It is to be determined at which pressure an effective hole mass of 0.856 mₑ ± 0.004 mₑ is obtained for CsInO2 (P6_3/mmc). PBE calculations are run in SIESTA for this. The runs are restricted to 0, 4, 8 and 16 GPa.

A starting run at 16 GPa yields 0.970 mₑ.

Too high a value was returned by the first run, made at an extreme setting. This left settings on a single side, of which 8 GPa was taken next. It gave 0.886 mₑ.

Linear estimation from the last two runs points to about 5.1 GPa, so 4 GPa is used as the nearest setting. This yields 0.867 mₑ.

The last two runs are joined by a straight line, which meets the target at about 1.7 GPa. The nearest setting, 0 GPa, gives 0.857 mₑ.

The result lies close enough to the target, and no further runs are needed. In total, four runs were made.